Which pressure gives GaAlN2 (R-3m) a band gap of 2.15 eV, within 0.02 eV, is determined here by calculations with PBE in CP2K. Runs could be performed at 0, 3, 6 and 12 GPa and at no other settings.

To begin with, a run at 0 GPa gives 2.05 eV. With the first run placed at the extreme end of the range and its result too low, the search could only move in one direction. 6 GPa was therefore tried next, giving 2.24 eV.

Drawing a straight line through the last two results puts the target near 3.2 GPa, so the next run is at 3 GPa, the closest setting available. It gives 2.15 eV. The result falls within the tolerance, which concluded the search.

Listed below, in order of execution, are all the runs discussed so far.

```json
[
  {"pressure (GPa)": 0, "band gap (eV)": 2.05},
  {"pressure (GPa)": 6, "band gap (eV)": 2.24},
  {"pressure (GPa)": 3, "band gap (eV)": 2.15}
]
```